Finding the pressure that gives Sc3GaO6 (R3) a target band gap

Goal: a band gap of 7.829 eV for Sc3GaO6 (R3), within 0.009 eV, by varying the pressure. All runs use GLLB-SC in GPAW. Before these calculations, each structure was relaxed with LDA. Only the settings 0, 4, 8 and 12 GPa are available for runs.

The search starts at 0 GPa with a result of 7.694 eV. Result of the first run, at the edge of the range: too low. The search therefore moves to the only side left and runs 4 GPa, obtaining 7.762 eV. Drawing a straight line through the last two runs puts the target at about 7.9 GPa. The run at 8 GPa, nearest to it, gives 7.825 eV. With this result inside the tolerance, the search for 7.829 eV is complete.